# Searching crystals that contain arsenic for a target net spin moment per atom

The task is to pick out, from 9 crystals that contain arsenic, one with a net spin moment per atom of 2.454 μB within 0.080 μB. The candidates are calculated singly with LDA in VASP. From previous calculations we know the density of states near the Fermi level for every candidate. Here they are:

| candidate | DOS within 0.2 eV of the Fermi level (states/eV per atom) |
|---|---|
| SrMn2As2 (P-3m1) | 0.73 |
| Fe4As (Pm-3m) | 1.33 |
| CrCoAs (P4/nmm) | 1.07 |
| CoWAs (P4/nmm) | 0.96 |
| TbAs (rock salt) | 4.50 |
| CrNiAs (P-62m) | 0.94 |
| NdFeAsO (P4/nmm) | 2.79 |
| DyAs (rock salt) | 7.50 |
| ErAs (rock salt) | 5.82 |

We lean on earlier results for crystals that contain arsenic, in which a higher density of states near the Fermi level mostly goes together with a larger net spin moment per atom. Our first calculation, for CrNiAs, gives 0.419 μB. That is too low, so we moved to a crystal with a higher density of states near the Fermi level: ErAs, at 5.82 states/eV per atom. It gives 1.347 μB. Too low. Going to a higher density of states near the Fermi level, we tried DyAs (7.50 states/eV per atom) and got 2.449 μB. This is the one we were looking for, found after three runs.